Finding the pressure that gives Co3PdPt2O6 (C2/m) a chosen lattice parameter a

This section asks what pressure brings the lattice parameter a of Co3PdPt2O6 (C2/m) to 4.8671 Å. A tolerance of 0.0060 Å applies, and the calculations use r2SCAN in VASP 6.6.1. No settings other than 0, 4, 8 and 16 GPa can be run.

At 0 GPa, the first calculation gives 4.8971 Å. Because pressure usually shortens the lattice parameters, the search can respond to a value that is too high in a definite way. It continues with 4 GPa. That run gives 4.8655 Å. The target of 4.8671 Å is thus met within the tolerance. The search ends after two runs.